## Finding the biaxial strain in the (110) plane that gives Be2Ge (antifluorite) a chosen mean nearest-neighbour distance

The biaxial strain in the (110) plane is varied until the mean nearest-neighbour distance of Be2Ge (antifluorite) comes to 2.3218 Å, within 0.0010 Å. The runs use PBEsol in the unnamed code. Runs can only be done at 0, +0.75, +1.5 and +2.25 %.

A first run at 0 % gives 2.3086 Å. So far the result is too low. It is known that stretching a crystal usually moves its atoms apart. This points to +1.5 % as the next setting, which gives 2.3184 Å. Drawing a straight line through the last two results puts the target near +2.02 %. The next run is at +2.25 %, the nearest setting available, and gives 2.3241 Å. Both +1.5 % and +2.25 % fall outside the tolerance, although the target of 2.3218 Å lies between their results. They are neighbours, so no setting remains between them. The nearest result is that of +2.25 %, 2.3241 Å. A straight line through the two results meets the target near +1.95 %.